### Finding the biaxial strain in the (0001) plane that gives ZrHf4Se10 (P-3m1) a target density

The target here is a density of 7.20 g/cm³ for ZrHf4Se10 (P-3m1), accepted within 0.02 g/cm³. Runs at different values of the biaxial strain in the (0001) plane are calculated with MACE-MPA-0+D3(BJ) in MACE until one meets it. No run can be made at settings other than -1.2, 0, +1.2 and +2.4 %.

The search starts at 0 %, where the result is 7.35 g/cm³.

A result that is too high can be corrected with a known relation, namely that stretching a crystal usually lowers its density. Following it, the search continues at +1.2 %, which gives 7.20 g/cm³. This value matches 7.20 g/cm³ within the tolerance, which ends the search.